A target band gap sought within crystals that contain silicon

Which of 10 crystals that contain silicon has a band gap of 1.36 eV, to within 0.20 eV? Candidates are calculated one after another with GLLB-SC in GPAW. Relaxation of the crystal structures had been carried out beforehand with HSE06. The table below gives the known mean atomic mass for every candidate.

| candidate | mean atomic mass (u) |
|---|---|
| ZnSiP2 (P-4m2) | 38.9 |
| SiSnPb2P4 (I-4) | 85.6 |
| Si3GeC2 (Cmc2_1) | 30.2 |
| BaSiF6 (R-3m) | 34.9 |
| Si3Ge3N8 (C2) | 29.6 |
| CdSiP2 (I-42d) | 50.6 |
| SiC (P3m1) | 20.0 |
| ZnCu2SiTe4 (I-42m) | 91.4 |
| Ag2SiSe3 (Cmc2_1) | 80.1 |
| Ga2SiSe (I-42d) | 61.6 |

For crystals that contain silicon, previous results show a tendency for the band gap to be smaller where the mean atomic mass is higher. This is used to guide the search.

The search begins with Si3GeC2, for which the calculated band gap is 1.98 eV. With the value too high, BaSiF6 is chosen next for its higher mean atomic mass of 34.9 u. The calculation returns 13.20 eV. With BaSiF6, the value departs from the target rather than approaching it, so the mean atomic mass cannot be the sole guide. The search is continued. With the value too high, ZnCu2SiTe4 is chosen next for its higher mean atomic mass of 91.4 u. The calculation returns 0.97 eV. A straight line through the last two results puts the target at a mean atomic mass of about 89.6 u. Among the remaining candidates, SiSnPb2P4 comes nearest, with 85.6 u, and it gives 0.49 eV. The result for SiSnPb2P4 moved away from the target, contrary to the rule of thumb, which shows that the mean atomic mass alone does not decide the outcome. The search continues. With the value too low, Ag2SiSe3 is chosen next for its lower mean atomic mass of 80.1 u. The calculation returns 1.48 eV. This crystal therefore meets the target of 1.36 eV within the tolerance and is the one sought.